This search goes through 14 crystals that contain potassium to find one with a formation energy of −1.381 eV/atom within 0.100 eV/atom. Candidates are calculated one by one using PBEsol in SIESTA.

For each candidate, the volume per atom is known from previous calculations:

| candidate | volume per atom (Å³) |
|---|---|
| KBi2 (cubic Laves) | 36.099 |
| K2CaSiO4 (I-42m) | 15.949 |
| K4CdP2 (R-3m) | 34.992 |
| K4HgP2 (R-3m) | 34.285 |
| KLaAsCl (R3m) | 31.137 |
| K2LiAs (P6_3/mmc) | 28.735 |
| KZr2AlO6 (Amm2) | 17.848 |
| KNaTaNbO6 (Pmmm) | 12.486 |
| K2PtCl6 (Fm-3m) | 24.985 |
| K4As3 (Cmcm) | 32.408 |
| K4PbP2 (R-3m) | 36.964 |
| RbKW2O6 (Fm-3m) | 12.249 |
| KGaHg2 (F-43m) | 23.326 |
| KH2N (I-4) | 19.017 |

The choice is guided by what earlier results show for crystals that contain potassium: where the volume per atom is larger, the formation energy is mostly higher as well. Our first candidate, K2CaSiO4, gives a formation energy of −2.448 eV/atom. To bring the result up, we choose K2PtCl6, whose volume per atom of 24.985 Å³ is larger. Its result is −1.431 eV/atom. With this result, the crystal we were after has been found.